Calculations with WC, run in GPAW 26.7.0, are used here to find which of 11 crystals that contain lanthanum has a density of 10.834 g/cm³, within a tolerance of 0.200 g/cm³, testing one candidate at a time. Each candidate comes with a known mean atomic mass, as listed here.

```
candidate,mean atomic mass (u)
Cs2NaLaCl6 (Fm-3m),64
LaCo2Ge2 (I4/mmm),80
LaAuO3 (cubic perovskite),77
LaH2F (P6/mmm),40
LaN (rock salt),76
LaAu2Ge2 (I4/mmm),136
LaLuO3 (P3m1),72
LaCu2 (P6/mmm),89
LaRhGe3 (I4mm),92
LaS (rock salt),85
LaGaO3 (cubic perovskite),51
```

Previous results for crystals that contain lanthanum point to a pattern. Those with a higher mean atomic mass tend to have a higher density, and this pattern steers the search.

The calculation for LaCo2Ge2, the first candidate, gives 7.995 g/cm³.

This is too low, so the next candidate should have a higher mean atomic mass: LaRhGe3, with 92 u. It gives 7.812 g/cm³.

Against expectation, the result for LaRhGe3 is further from the target than before. The mean atomic mass is only part of the story, and the search proceeds. To bring the value up toward the target, we take LaAu2Ge2, with a higher mean atomic mass of 136 u. Its result is 10.928 g/cm³.

This result is within the tolerance, and so this crystal is the answer to the search.